Here the question is at what biaxial strain in the (110) plane the volume per atom of GaAlAs2 (P-4m2) comes to 22.680 Å³ within 0.060 Å³, and it is answered by GFN1-xTB calculations run in tblite 0.8.0. Runs are restricted to -3, -1.5, 0, +1.5 and +3 %.

The first run, at 0 %, gives 22.802 Å³. Given that stretching a crystal usually gives it more volume, and that the value so far is too high, the next setting is -1.5 %. It gives 22.481 Å³. No available setting meets the target. Between the neighbouring settings -1.5 % and 0 % the results bracket 22.680 Å³, but both lie outside the tolerance. Linear interpolation gives about -0.6 % for the target, and the closest result is that of 0 %, at 22.802 Å³.